Tuning the in-plane stress of HfTiVN3 (P3m1) by biaxial strain in the (10-10) plane

The task is to locate the biaxial strain in the (10-10) plane at which HfTiVN3 (P3m1) reaches an in-plane stress of 4.41 GPa, with a tolerance of 0.90 GPa. Calculations were done with r2SCAN in VASP 6.6.1. Runs are available only at -1.6, -0.8, +0.8 and +1.6 %.

The first run, at -0.8 %, gives -4.56 GPa.

Current result: too low. It is known that more stretching needs more tensile stress. That points to +0.8 %, which gives 4.41 GPa. That is within tolerance of the target, so the search stops here.